Finding the strain along [001] under uniaxial stress for a set mean nearest-neighbour distance in Ga2In4Sb3As3 (C2)

At which strain along [001] under uniaxial stress does the mean nearest-neighbour distance of Ga2In4Sb3As3 (C2) come to 2.5834 Å, within 0.0006 Å? Calculations with r2SCAN in VASP answer this. Only the settings -1.2, 0, +1.2 and +2.4 % are available for this search.

The search begins at 0 %, which yields 2.5869 Å.

The value so far is too high. Since stretching a crystal usually moves its atoms apart, the search moves to -1.2 %, which gives 2.5835 Å.

The value falls within the tolerance of the target, which ends the search.